The task is to find the biaxial strain in the (0001) plane at which ScGaBi2O6 (R-3) has a volume per atom of 12.75 Å³, within 0.03 Å³. The calculations use MACE-MPA-0 in MACE 0.3.16. Results can be obtained at -3, -2, -1 and 0 % only.

At -2 %, the first calculation gives 12.97 Å³. So far the value is too high. It is known that stretching a crystal usually gives it more volume. This points to -3 % as the next setting. The result is 12.76 Å³. This matches the target of 12.75 Å³ within the tolerance. The search stops here.